This section looks among 8 films with (110) faces for one whose ionisation energy lies within 0.20 eV of 6.28 eV. Each candidate was calculated in turn with optB88-vdW in SIESTA. Before these calculations, I relaxed the crystal structures with PBE. I list below the band gap of the candidates, as known from earlier calculations.

```
candidate    crystal structure    film  band gap (eV)
HgTe(110)          zinc blende   4.7 Å            1.6
ScAuGe(110)       half-Heusler   4.4 Å            0.4
YNbO4(110)                C2/c   9.6 Å            3.4
TiPtSi(110)       half-Heusler  10.4 Å            0.2
SiGeO4(110)             C222_1   5.1 Å            4.2
LiGaS2(110)              I-42d   6.0 Å            2.7
Ca3BN3(110)             P4/mmm   7.6 Å            1.0
SiO2(110)                  I-4  12.5 Å            3.8
```

In earlier results for films with (110) faces, those with a larger band gap mostly had a higher ionisation energy. I relied on this when choosing the next candidate.

I began with HgTe(110), which gave 5.30 eV. To bring the value up, I chose LiGaS2(110), whose band gap is larger at 2.7 eV. Its result was 6.21 eV. That places the crystal within the tolerance, and the search among the candidates ended there.